### Adjusting pressure to reach a set lattice parameter c for Al10WMo (P312)

At which pressure does the lattice parameter c of Al10WMo (P312) reach 8.73 Å, within 0.01 Å? This is answered with r2SCAN calculations in the unnamed code. The accessible settings are limited to 0, 4, 8 and 16 GPa, and no intermediate values can be run.

Starting at 0 GPa, the result is 8.83 Å.

Physically, pressure usually shortens the lattice parameters. The value so far being too high, the next run uses 8 GPa and produces 8.69 Å.

Next, a linear estimate through the last two runs gives about 5.7 GPa, so the run is made at 4 GPa, the nearest available. It gives 8.76 Å.

None of the available settings gives a result within the tolerance. The target of 8.73 Å falls between the results of the neighbouring settings 4 GPa and 8 GPa. 4 GPa is the closer of the two, with 8.76 Å, and a straight line between both results meets the target at about 5.7 GPa.

For reference, the complete set of runs is collected here in the order they were made.

```
pressure (GPa)  c (Å)
0                8.83
8                8.69
4                8.76
```